Aim: find the biaxial strain in the (001) plane at which CuPd (CsCl type) has a strain normal to the plane of 3.206 %, within 0.500 %. Calculations with PBEsol in GPAW 26.7.0. Settings that can be run are limited to -2.4, -1.2, +1.2 and +2.4 %.

At +1.2 % the first run gives -1.921 %. Current value: too low. Since a crystal that is stretched in a plane usually gets thinner across it, the next setting is -1.2 %. Result: 2.111 %. A linear estimate gives about -1.9 %. Run at -2.4 %, nearest possible: 4.511 %. -2.4 % and -1.2 % are adjacent settings. The target 3.206 % lies between their results, but neither is within tolerance. Closest: -1.2 %, with 2.111 %. Linear interpolation between the two reaches the target at about -1.7 %.